We have 12 films that contain nitrogen. We want one with a work function of 3.8 eV, give or take 0.1 eV. Each candidate is calculated separately with PBE in SIESTA.

Before we start, let us look at what is known. Earlier calculations provide the mean nearest-neighbour distance of each candidate. The table lists them.

```
candidate	crystal structure	film	mean nearest-neighbour distance (Å)
TaVN2(100)	Imm2	4.3 Å	2.035
ZrHfN2(110)	P4/mmm	9.1 Å	2.225
WN(10-10)	wurtzite	5.0 Å	1.927
HfTiN(100)	Cmmm	13.9 Å	2.134
HfN(001)	rock salt	9.1 Å	2.215
Ti4C3N(11-20)	R-3m	7.6 Å	2.084
ZrN(10-10)	NiAs type	11.0 Å	2.258
TiN(001)	rock salt	19.1 Å	2.091
MoN(11-20)	WC type	10.1 Å	2.141
Ca2N(11-20)	R-3m	5.3 Å	2.253
ZnSnN2(11-20)	P-6m2	5.5 Å	2.096
WMoN(110)	I4_1md	6.0 Å	2.015
```

Earlier work on films that contain nitrogen gives us a hint. If the mean nearest-neighbour distance is larger, the work function is mostly smaller. We follow this hint when choosing. Our first choice is HfTiN(100). For it we obtain 2.9 eV. The value lies below the target. The next candidate should have a smaller mean nearest-neighbour distance. TaVN2(100) has 2.035 Å, and it gives 3.6 eV. A straight line through the last two results puts the target at a mean nearest-neighbour distance of about 2.007 Å. Of the remaining candidates, WMoN(110) comes nearest (2.015 Å), and it gives 3.8 eV. This crystal is the one we wanted. The search ends after three runs.